Worked exercise: from a list of 12 crystals of three elements, identify one with a density of 11.2 g/cm³, give or take 0.2 g/cm³. The calculations use SevenNet-0 in SevenNet 0.13.0 and are done one by one.

The table lists the candidates together with their mean atomic masses, which are already known.

| candidate | structure | mean atomic mass (u) |
|---|---|---|
| GaInS3 | P6_3/mmc | 56.14 |
| AlCoRu2 | P-3m1 | 72.01 |
| Ta2VN3 | P-62m | 75.81 |
| TaNbAl6 | C2/m | 54.47 |
| TiNb2Al9 | C2/m | 39.71 |
| Li2GaAu | F-43m | 70.14 |
| MgSnP2 | R3m | 51.24 |
| Al2CO | P-6m2 | 20.49 |
| TlCuO2 | P6_3/mmc | 74.98 |
| Cu2NF | P-4m2 | 40.02 |
| BaCu2O2 | I4_1/amd | 59.28 |
| TiNbO4 | I-4m2 | 34.13 |

For crystals of three elements, earlier results indicate that the density is mostly higher where the mean atomic mass is higher. We let this steer the search.

We begin with BaCu2O2, and its density is found to be 5.8 g/cm³. Too low, so a higher mean atomic mass is wanted. We take Ta2VN3 (75.81 u), which yields 11.3 g/cm³. So this is the crystal we were seeking, and no further candidates need be examined.